The question in this part is which of 12 crystals of space group P-43m has a Young's modulus of 179 GPa, within 5 GPa, where the Young's modulus is calculated for one candidate at a time with PET-OMAD-S in UPET 0.3.1.

For each of the candidates, the volume per atom had already been calculated previously, and the values are listed below.

| candidate | volume per atom (Å³) |
|---|---|
| Y3ScPt4Sb4 | 22.662 |
| BeHg3Te4 | 30.944 |
| Na7LiS4 | 22.051 |
| In4PN3 | 17.701 |
| AlB3P4 | 13.682 |
| In3BP4 | 21.163 |
| Mg7CdSi4 | 21.029 |
| Cu3AsSe4 | 20.969 |
| Ga3InSb4 | 29.999 |
| MgBe3Se4 | 19.059 |
| Mg4Ag3PdSb4 | 22.002 |
| In4As3P | 27.521 |

Earlier results for crystals of space group P-43m show that those with a larger volume per atom mostly have a lower Young's modulus, and this trend was used to guide the choice of candidates.

The search begins with In4As3P, for which the calculation gives 69 GPa. As this is too low, a crystal with a smaller volume per atom was needed, so In4PN3 (volume per atom of 17.701 Å³) came next and gave 103 GPa. Because the last result is too low, AlB3P4 was taken next, as its volume per atom of 13.682 Å³ is smaller, and the calculation gives 215 GPa. Because none of the untried candidates has a volume per atom between 13.682 Å³ and 17.701 Å³, which is where the results and the search rule place the wanted crystal, we stopped after three runs. The closest value belonged to AlB3P4, namely 215 GPa.